### Volume per atom of Al2Ga2AsP3 (Fmm2) as a function of strain along [010] under uniaxial stress

At what strain along [010] under uniaxial stress does the volume per atom of Al2Ga2AsP3 (Fmm2) equal 21.89 Å³ to within 0.02 Å³? This is determined by GFN1-xTB calculations in tblite. The set of permitted settings is restricted to -1, 0, +1 and +2 %.

At 0 % the calculation yields 22.02 Å³. It is known that stretching a crystal usually gives it more volume. With the present value too high, the next run uses −1 % and gives 21.90 Å³. The tolerance is met, and no further runs are needed. The search took two runs.